Which thickness of a hydrogen-capped film with (110) faces gives SiGe (zinc blende) the wanted minimum direct gap

At which thickness of a hydrogen-capped film with (110) faces does the minimum direct gap of SiGe (zinc blende) reach 2.16 eV, within 0.05 eV? We answer this with PW91 calculations in Quantum ESPRESSO 7.5. The crystal structures had been relaxed with PBEsol before these calculations. The setting can take the values 3.9, 5.9, 7.8 and 9.8 Å, and runs at intermediate settings are not possible.

A first run at 9.8 Å yields 1.10 eV. Run one was made at the edge of the available settings. Its value was too low, which leaves settings on one side only. Setting 5.9 Å comes next and gives 1.54 eV. The change was in the right direction but too small. The next run, at 3.9 Å, yields 2.17 eV. With this, the target is met and the search is complete.

The runs from this report are summarised below in the order they were made.

```
thickness (Å)  minimum direct gap (eV)
9.8                               1.10
5.9                               1.54
3.9                               2.17
```